This experiment determines, with r2SCAN in VASP, the biaxial strain in the (0001) plane at which MoSe2 (P6_3/mmc) has a minimum direct gap within 0.02 eV of 1.37 eV. Before these calculations, all structures were relaxed with PBE+D3(BJ). The protocol allows calculations at -2, -1, 0, +1 and +2 % and at no intermediate or further settings.

First setting: -2 %. Result: 1.77 eV. The first run used an end setting of the range and its result was too high, so only settings on one side remain. The next is -1 %, which gives 1.67 eV.

Estimate (straight line through the last two runs): about +2.0 %. Next run at +2 %, nearest available. Result: 1.37 eV. With this result inside the tolerance, the search is concluded.